# Density of AlGaIn2O6 (R3) as a function of biaxial strain in the (11-20) plane

Calculations with PBEsol in VASP 6.6.1 determine the biaxial strain in the (11-20) plane at which the density of AlGaIn2O6 (R3) comes to 6.528 g/cm³, within 0.009 g/cm³. Runs are available only at -0.75, 0, +0.75 and +1.5 %.

The run at 0 % comes first and gives 6.587 g/cm³. So far the value was too high. The next setting, +1.5 %, lies on the side indicated by the fact that stretching a crystal usually lowers its density. Its result was 6.466 g/cm³. A linear estimate from the last two results puts the target near +0.73 %. The closest setting is +0.75 %, which gives 6.526 g/cm³. The value is close enough to the target, so no further run is needed. The search took three runs.